Which thickness of a film with (11-20) faces gives the wanted mean nearest-neighbour distance for WC (WC type)

This search looks for the thickness of a film with (11-20) faces that gives WC (WC type) a mean nearest-neighbour distance of 2.09 Å. The tolerance is 0.01 Å. Each run uses SevenNet-l3i5 in SevenNet. Only 5.8, 7.3, 8.8 and 10.2 Å can be used. Other settings are not available for runs.

First run: at 7.3 Å, the value is 2.13 Å.

That is too high. The direction is not yet known. A second run goes at 10.2 Å. It gives 2.15 Å.

The target lies the other way. The next setting is 5.8 Å. It yields 2.09 Å.

The result meets the target of 2.09 Å within the tolerance. The search stops after three runs.